At what thickness of a hydrogen-capped film with (110) faces does the ionisation energy of SiC (zinc blende) reach 5.34 eV within 0.01 eV? Runs with r2SCAN in GPAW settle this. Calculations are available only at 6.2, 9.2, 12.3 and 15.4 Å, so the answer must be chosen from these settings.

At 9.2 Å, the starting point, the result is 5.27 eV. The value is below the target. As a single point gives no direction, the next run is at 15.4 Å, which yields 5.23 eV.

The change took the value further from the target, so the next setting, 6.2 Å, lies on the other side. It yields 5.34 eV. This meets the target of 5.34 eV within the tolerance, and no further runs are needed.